Calculations with PET-OMat-S, done in UPET, are used to find the pressure at which the change in volume per atom of LaGa2BiO6 (P4/mmm) comes to -1.6 %, within a tolerance of 0.2 %. For reference, the available settings are 3, 6, 9 and 12 GPa, and no others.

Starting at 12 GPa, the calculation gives -6.0 %. Since the first run already used the outermost setting and fell short, only one side of the range is left to try. With 6 GPa, the value comes out at -3.2 %. The last two points define a straight line that meets the target at about 2.6 GPa. At 3 GPa, the closest available setting, the value is -1.7 %. That is close enough to the target of -1.6 %, and the search stops here.